## Tuning the in-plane Young's modulus of HfSe2 (single layer) by share of Se replaced by S

Calculations with PBEsol, performed in GPAW, are used to determine the share of Se replaced by S at which HfSe2 (single layer) attains an in-plane Young's modulus of 69.9 N/m, within 0.5 N/m. No settings other than 0, 16.7, 66.7 and 100 % are accessible to calculation.

At 100 %, the first run yields 80.9 N/m.

At the limit of the range the value obtained was higher than required. The search therefore moves inward to 16.7 %, for which the calculation gives 71.6 N/m.

A linear estimate from the last two runs places the target near 1 %. The closest available setting is 0 %, which gives 70.2 N/m.

This result lies within the tolerance, and the search ended.